We look for the thickness of a film with (010) faces that gives Zn3HgS4 (Cm) a band gap of 2.5 eV, within 0.1 eV, using PBE calculations in VASP. You may choose from 3.9, 5.9, 7.9 and 9.8 Å, and no other settings are possible.

A first calculation at 9.8 Å yields 1.8 eV. Since the starting setting was an extreme one and its result came out too low, the search can only move in one direction. Trying 7.9 Å gives 1.9 eV. Since the last step did not go far enough, we continue to 3.9 Å and get 2.5 eV. The target of 2.5 eV is now met within the tolerance, and the search is complete.